The question is which of 14 crystals that contain sulfur has an effective electron mass of 0.108 mₑ, to within 0.010 mₑ. The effective electron mass is calculated for one candidate at a time with the unnamed code at the HSE06 level. For each candidate the band gap has been computed before, and the results are set out here.

```
candidate,structure,band gap (eV)
Zn2HgS3,I2_12_12_1,1.18
AlGaCu2SeS3,P1,2.38
ScInS2,P6_3/mmc,0.94
Zn3Be2SeS4,I-4m2,3.87
Cu2HgSiSeS3,Cm,1.46
AlTlCu2SeS3,P1,1.18
GaAg2BSe2S2,C2,2.31
Na2GaInS4,I-4,3.40
La4TeSO4,Cmmm,3.27
AlInCu2SeS3,P1,1.93
Zn3Hg2SeS4,I-4m2,1.25
InCuTeS,P1,0.47
Cu2HgSiS4,I-42m,1.65
Al2Cu2Te3S,C2,2.10
```

For crystals that contain sulfur, previous results indicate that the effective electron mass tends to be larger when the band gap is larger. This tendency informs which candidate is tried. The first candidate is La4TeSO4, whose effective electron mass comes out at 0.547 mₑ. Being too high, the result points towards a smaller band gap. The choice falls on InCuTeS (0.47 eV), which gives 0.103 mₑ. This crystal therefore meets the requirement, and the search is complete.